**Screening crystals that contain tungsten for a target Young's modulus**

This brief searches 14 crystals that contain tungsten for a Young's modulus of 92 GPa within 10 GPa. Candidates are calculated one by one with PET-OMAD-S in UPET 0.3.1. Below is the formation energy of each candidate, taken from earlier calculations.

```
candidate          formation energy (eV/atom)
PtW (Pmma)                            -0.2590
Ti3WSi2Ge2 (Pmm2)                     -0.4185
NbWAsP3 (Cm)                          -0.5565
WMo2Si5Ge (Cm)                        -0.4799
W3Mo5 (C2)                            -0.0014
NbW4 (R-3m)                           -0.0343
HfW3Si8 (Cmmm)                        -0.4217
ZrW2N3 (P-3m1)                        -0.6207
HfTi3WC5 (R3m)                        -0.7639
TaWMo3N5 (P3m1)                       -0.6525
TiWMo2Si8 (I-4m2)                     -0.5367
Ta5WN6 (Cm)                           -1.1521
VW3 (Cmmm)                            -0.0413
TaWGe2 (R-3m)                          0.4157
```

Among crystals that contain tungsten, a higher formation energy has mostly gone with a lower Young's modulus in earlier results. The choice follows this. Candidate one is Ta5WN6: 441 GPa. Too high, so the search moves to a higher formation energy and takes TaWGe2, with 0.4157 eV/atom. The result is 95 GPa. The search ends with this crystal, which meets the target after two runs.